For V2GeSn (Pmmm), the density is to be brought to 7.86 g/cm³, within 0.03 g/cm³, by choosing the pressure. Calculations with PET-OMat-S in UPET at different settings settle the question. Here the available settings are 0, 4, 8 and 12 GPa, and results exist for no others.

The search opens with a run at 0 GPa, which gives 7.44 g/cm³. We know that pressure raises the density. With the value so far too low, this tells us to continue with 8 GPa, and that run yields 7.88 g/cm³. This meets the target of 7.86 g/cm³ within the tolerance, which ends the search.